**Which of the single layers has the wanted minimum direct gap**

Which of 12 single layers has a minimum direct gap of 0.579 eV, within 0.100 eV? The minimum direct gap is calculated for one candidate at a time with rev-vdW-DF2 in Quantum ESPRESSO 7.5. For each candidate, the mean nearest-neighbour distance is already known from earlier calculations. The values follow.

```
candidate	mean nearest-neighbour distance (Å)
WSe2	2.542
HfS2	2.569
GeSb2Te4	2.972
ZrS2	2.567
InSiTe3	2.591
Bi2S3	2.788
CdPSe3	2.340
GaIn3Se2S2	2.513
AgBiP2Se6	2.347
PbCl2	2.926
Ge2BiSb3Te8	2.964
BaSnF4	2.342
```

In single layers, mean nearest-neighbour distance and minimum direct gap mostly move in opposite directions, according to earlier results. So a larger mean nearest-neighbour distance points to a smaller minimum direct gap. This guides the choice. The search starts with CdPSe3. The result is 1.564 eV. The result is above the target, so a crystal with a larger mean nearest-neighbour distance comes next. This is WSe2, with 2.542 Å. Its result is 1.629 eV. WSe2 moved the result the wrong way despite its mean nearest-neighbour distance. The mean nearest-neighbour distance does not decide everything. The search continues. To bring the result down, Bi2S3 is calculated next, with a larger mean nearest-neighbour distance of 2.788 Å. It gives 1.488 eV. That is too high. The next candidate has a larger mean nearest-neighbour distance. It is GeSb2Te4, at 2.972 Å, and it gives 0.569 eV. Its value meets the target of 0.579 eV. This is the crystal that was looked for.